### Control of transverse speed of sound in ScNiSb (half-Heusler) by share of Ni replaced by Pd

The task is to find the share of Ni replaced by Pd at which ScNiSb (half-Heusler) has a transverse speed of sound of 2.773 km/s, to within 0.030 km/s. Calculations with PET-OMAD-S, run in UPET 0.3.1, are used for this. The setting can take only the values 0, 25, 50, 75 and 100 %, and each run uses one of these.

The first run, at 0 %, gives 3.039 km/s.

An extreme setting was used first, and the value it produced is above the target. Because no setting lies further out, the search proceeds inward to 50 %, which gives 2.762 km/s.

The target is reached within the tolerance after two runs, and the search ends here.